Search over pressure for a target density in AgIrW2 (Pmm2)

At what pressure does the density of AgIrW2 (Pmm2) come to 18.486 g/cm³, within 0.030 g/cm³? To answer this, we carried out MACE-MPA-0 calculations with MACE 0.3.16. The setting can take only the values 0, 3, 6 and 12 GPa, and no other values were available for the calculations.

We started at 0 GPa, which gives 17.780 g/cm³. At this point the value is too low. It is known that pressure raises the density. Following this, we chose 3 GPa, which gives 17.968 g/cm³. A straight line through the last two runs reaches the target at about 11.3 GPa. The nearest available setting is 12 GPa, which gives 18.467 g/cm³. The result falls within the tolerance, which completes the search after three runs.